**Searching crystals of space group Fm-3m that contain antimony for a crystal with a target minimum direct gap**

I wanted to find which of 14 crystals of space group Fm-3m that contain antimony has a minimum direct gap of 1.05 eV, within 0.10 eV, calculating the minimum direct gap for one candidate at a time with PBEsol in GPAW.

Earlier calculations provide the mean nearest-neighbour distance for all candidates. I list them here.

```
candidate,mean nearest-neighbour distance (Å)
Rb2AgSbBr6,2.9779
Li2AgSbBr6,2.9446
Rb2AgSbCl6,2.8415
K2LiSbCl6,2.7331
K2CuSbCl6,2.6850
K2NaSbCl6,2.8438
Na2AgSbBr6,2.9537
Cs2AgSbBr6,2.9927
NaSbF6,1.9443
K2NbSbO6,2.1458
Rb2TlSbCl6,2.9160
Cs3Sb,3.9120
Sr6BiSbN2,2.7939
SbF3,2.4253
```

Earlier results for crystals of space group Fm-3m that contain antimony show that those with a larger mean nearest-neighbour distance mostly have a smaller minimum direct gap. I use this to guide the choice.

My first calculation was for SbF3. It gave 3.49 eV. Since the value exceeds the target, I took Cs2AgSbBr6, whose mean nearest-neighbour distance is larger at 2.9927 Å. The result was 1.83 eV. To bring the value down, I picked Cs3Sb, with a larger mean nearest-neighbour distance (3.9120 Å), and got 1.11 eV. With this result inside the tolerance, I have found the crystal, after three runs.